## Share of O replaced by S at which LiNbO2 (P6_3/mmc) attains the wanted density

At which share of O replaced by S does the density of LiNbO2 (P6_3/mmc) come to 5.03 g/cm³, within 0.10 g/cm³? This is answered by MACE-MPA-0+D3(BJ) calculations carried out in MACE 0.3.16. The settings available for runs are limited to 0, 12.5, 50, 87.5 and 100 %.

A first run is made at 12.5 %, giving 5.35 g/cm³.

Since the result is too high and one run does not show the direction, 0 % is tried next. The result is 5.56 g/cm³.

The step was in the wrong direction. At 50 %, on the opposite side, 4.79 g/cm³ is obtained.

The search ends without a match. The results for 12.5 % and 50 %, which are adjacent settings, bracket 5.03 g/cm³, yet both fall outside the tolerance. 50 % comes closest, at 4.79 g/cm³. Linear interpolation places the target at roughly 34 %.